# Screening crystals that contain indium for Young's modulus

Calculations with PBEsol in VASP, carried out for one candidate at a time, are used to find which of 13 crystals that contain indium has a Young's modulus of 157.94 GPa within 10.00 GPa. Values of mean nearest-neighbour distance for the candidates, obtained in earlier calculations, are collected in the table below.

| candidate | mean nearest-neighbour distance (Å) |
|---|---|
| Lu2ScInN4 (I-4m2) | 2.286 |
| AlGa2In2As5 (I-4m2) | 2.513 |
| YAlGaInN4 (Cm) | 1.975 |
| In2Se2S (Imm2) | 2.491 |
| ZnIn2SnO6 (R3) | 2.058 |
| Al3In2SbAs4 (R3m) | 2.509 |
| GaIn5Sb6 (P3m1) | 2.778 |
| In2Co (I4/mcm) | 2.649 |
| In4SbAs3 (I-42m) | 2.661 |
| Al2GaIn2P5 (Cm) | 2.397 |
| Sc2InN3 (Immm) | 2.225 |
| InAgSe2 (R-3m) | 2.789 |
| ScAl2InN4 (P-42m) | 1.968 |

Among crystals that contain indium, a larger mean nearest-neighbour distance has in earlier results mostly gone together with a lower Young's modulus, and the selection follows this relation. The initial calculation, for In4SbAs3, yields 63.79 GPa. Since the result is too low, Al2GaIn2P5 is chosen next for its smaller mean nearest-neighbour distance (2.397 Å). Its calculation yields 103.99 GPa. The last two results, taken on a straight line, point to a mean nearest-neighbour distance of about 2.043 Å. The closest remaining crystal, ZnIn2SnO6 with 2.058 Å, gives 154.29 GPa. The result matches the target of 157.94 GPa within the tolerance, so this is the crystal that was looked for.